We search 11 crystals that contain chromium for a volume per atom of 17.8 Å³, within 0.3 Å³. One candidate is calculated at a time, with PBE+U in VASP. Each candidate's mean atomic mass is already known. It is listed below.

| candidate | mean atomic mass (u) |
|---|---|
| KBaCrO3 (Cmce) | 46.07 |
| V2Cr2O3F9 (C2) | 26.55 |
| Cs2KCr2F9 (P6_3/mmc) | 41.42 |
| Ca2CrCdO5 (Cc) | 36.06 |
| CaCr2F10 (C2) | 25.70 |
| CsCrOF3 (Pbam) | 42.98 |
| V3CrO6 (C2) | 30.08 |
| Cr2Al2HgO7 (C2/c) | 39.21 |
| CsCrCdF6 (Imma) | 45.70 |
| NaV2CrO6 (Cmm2) | 27.29 |
| Na3Cr2SbO6 (C2/m) | 32.56 |

For crystals that contain chromium, earlier results link the two properties. Those with a higher mean atomic mass mostly have a larger volume per atom. The next candidate is chosen on this basis.

Candidate 1 is V3CrO6, with a result of 10.6 Å³. Too low. We pick a candidate with a higher mean atomic mass, KBaCrO3 (46.07 u). The result is 18.7 Å³. The last two results give a linear estimate: a mean atomic mass of about 44.29 u. Of the candidates left, CsCrOF3 is closest, at 42.98 u. It gives 17.9 Å³. This is the crystal the search looked for.